## Determination of the pressure that gives TaNbC2 (P-6m2) a specified density

The objective is a density of 10.097 g/cm³ for TaNbC2 (P-6m2), to within 0.030 g/cm³, by adjusting the pressure. Each run is a PBE calculation in GPAW 26.7.0. Calculations are available only at the following settings: 0, 5, 10 and 20 GPa.

The starting point is 0 GPa. The result there is 9.394 g/cm³. With the result too low, the next setting is chosen on the side indicated by physics: pressure raises the density. The run at 5 GPa returns 9.581 g/cm³.

A straight line through the last two runs reaches the target at about 18.8 GPa. The nearest available setting is 20 GPa, which gives 10.085 g/cm³. This meets the tolerance, and the search is complete after three runs.